The question for Ru (fcc) is at which share of Ru replaced by Rh its longitudinal speed of sound reaches 6.923 km/s, within 0.030 km/s. We answer it with PET-OMAD-S calculations in UPET. The settings available for runs are 0, 25, 50, 75 and 100 %, and only those.

We start at 50 % and get 6.693 km/s.
Too low so far. One run is not enough to know which way to go, so a second one at 100 % follows, giving 6.355 km/s.
From the last two runs, a linear estimate lands at about 16 %. The closest setting we can use is 25 %. Result: 6.837 km/s.
A straight line through the last two runs reaches the target at about 12 %. The nearest available setting is 0 %, which gives 6.913 km/s.
This one is within tolerance. 0 % gives 6.913 km/s against a target of 6.923 km/s, found in four runs.